Volume per atom of SiO2 (P6_322) as a function of biaxial strain in the (10-10) plane

The task is to find the biaxial strain in the (10-10) plane at which the volume per atom of SiO2 (P6_322) reaches 16.581 Å³, within 0.050 Å³. PBE calculations in VASP 6.6.1 provide the answer. The setup permits calculations at -1.2, 0, +1.2 and +2.4 % and at no other settings.

The first run, at 0 %, gives 16.281 Å³.

The current result is too low, and stretching a crystal usually gives it more volume. The search therefore tries +2.4 % next and obtains 17.002 Å³.

A straight line through the last two runs reaches the target at about +1.0 %. The nearest available setting is +1.2 %, which gives 16.616 Å³.

That meets the target of 16.581 Å³ within the tolerance, and the search stops.